The biaxial strain in the (0001) plane required for the minimum direct gap of WMoTe2Se2 (P-6m2) to reach 0.34 eV, within a tolerance of 0.01 eV, is located by a series of LDA runs in Quantum ESPRESSO 7.5. Structural relaxation was performed separately, using r2SCAN+D3(BJ), before the properties were computed. Calculations were restricted to -0.5, 0, +0.5 and +1 %.

The search is started at 0 %, where 0.39 eV is obtained.
Being too high, this value is followed by a second run at -0.5 %, which is needed to determine the direction of change and gives 0.45 eV.
From a straight line through the two most recent results, the target is expected at about +0.42 %. At +0.5 %, the nearest available setting, 0.34 eV is obtained.
This result is within the tolerance, so the search was concluded.